## Adjustment of share of Mo replaced by Ta to a target lattice parameter c in WMo3 (Cmmm)

The question is at which share of Mo replaced by Ta the lattice parameter c of WMo3 (Cmmm) reaches 8.940 Å, within 0.003 Å. It is answered by calculations with EAM in LAMMPS. At settings other than 0, 3.7, 8.33 and 16.67 %, no runs could be done.

A first run is made at 16.67 %. It gives 8.982 Å.

The first run was made at one end of the available range of settings, and its value was too high. Only settings on one side therefore remain, and the next run, at 3.7 %, gives 8.940 Å.

This lies within the tolerance, and the search ends after two runs.